### Finding the strain along [0001] under uniaxial stress at which Si3Ge (P3m1) has the wanted volume per atom

For Si3Ge (P3m1), the task is to tune the strain along [0001] under uniaxial stress until the volume per atom is 20.58 Å³, within 0.01 Å³. Each setting is calculated with SCAN in GPAW. The available settings are -1.5, -1, -0.5 and 0 %, and any answer must come from this list.

Our first calculation was done at 0 %. It gives 20.66 Å³.
Our current value was too high. Physics helps here: stretching a crystal usually gives it more volume. That fixes the side of the next setting, -0.5 %, and the run there gave 20.59 Å³.
The value is within the tolerance, and we stopped the search at this point, after two runs in total.